In this example, the question is at which share of Zr replaced by Hf the volume per atom of Zr2CN (C2/m) reaches 11.92 Å³, within 0.03 Å³. To answer it, we run calculations with LDA in VASP. For this question, the allowed settings are 0, 33.3, 66.7, 83.3 and 100 %. A run at any other setting is not possible.

At 0 %, the first run comes out at 12.09 Å³. At this point the search has one direction open: the first run used an end setting and its value was too high. So 66.7 % is next, and it gives 11.74 Å³.

Using a straight line through the two latest results, the estimate is about 32 %. The closest setting we can use is 33.3 %, and it yields 11.92 Å³. Here the result matches the target of 11.92 Å³ within the tolerance, and the search ends.